Density of ZrN (rock salt) as a function of pressure

The target is a density of 7.463 g/cm³ for ZrN (rock salt), with a tolerance of 0.010 g/cm³. The setting varied is pressure, and each point is calculated with PBEsol in VASP 6.6.1. Calculations are available only at 0, 2.5, 5 and 7.5 GPa.

We start at 0 GPa and obtain 7.399 g/cm³. The value so far is too low. Since pressure raises the density, the next run uses 2.5 GPa, which gives 7.466 g/cm³. This meets the target within the tolerance, which ends the search.